Using PBE in VASP, the density was computed candidate by candidate to find, among 14 crystals that contain nickel, one at 4.577 g/cm³ within 0.200 g/cm³.

The previously known mean atomic mass of the candidates is tabulated below.

```
candidate              mean atomic mass (u)
Ni3AuSn2 (P-3m1)                        102
Al4CoNi (I422)                           38
LiNiP3O9 (R3)                            22
ZnNiPCl (I-4m2)                          48
Al4NiCu2Ir (Cmmm)                        61
Co5Ni3Si3Ge5 (Pm)                        57
AlNiCu (half-Heusler)                    50
Ti3Co2NiSi2Ge (Pm)                       50
MnFeNi9Pt (P3m1)                         70
CoNiPd2 (P-6m2)                          83
NiAs (Cmc2_1)                            67
NiCu6 (C2/m)                             63
VCo2NiSi2 (Pmc2_1)                       47
Ti2NiCu3W2 (I4mm)                        89
```

Previous results on crystals that contain nickel showed the mean atomic mass and the density mostly rising together, those with a higher mean atomic mass having a higher density. This guided the search.

1. The search started with Al4NiCu2Ir and obtained 7.665 g/cm³.
2. To lower the result, we selected Al4CoNi, whose mean atomic mass of 38 u was lower, and obtained 4.416 g/cm³.

The result met the target of 4.577 g/cm³ within the tolerance, and this crystal was taken as the one sought.